### Finding the biaxial strain in the (0001) plane that gives SiGe7 (P3m1) a wanted mean nearest-neighbour distance

For SiGe7 (P3m1), we search for the biaxial strain in the (0001) plane that yields a mean nearest-neighbour distance of 2.471 Å, allowing a deviation of 0.001 Å. Each trial is a calculation with PBE in VASP. The calculations, however, can only be carried out at -1, -0.5, 0, +0.5 and +1 %, and at no other settings.

At 0 %, the initial run gives a value of 2.460 Å. The result up to this point is too low. It is known that stretching a crystal usually moves its atoms apart, so the setting has to be shifted accordingly, and with +0.5 % the calculation gives 2.466 Å. If the last two results are joined by a straight line, the target falls at about +0.92 %. The closest setting on offer is +1 %, which gives 2.471 Å. This lies within the tolerance of the target, so the search ends here.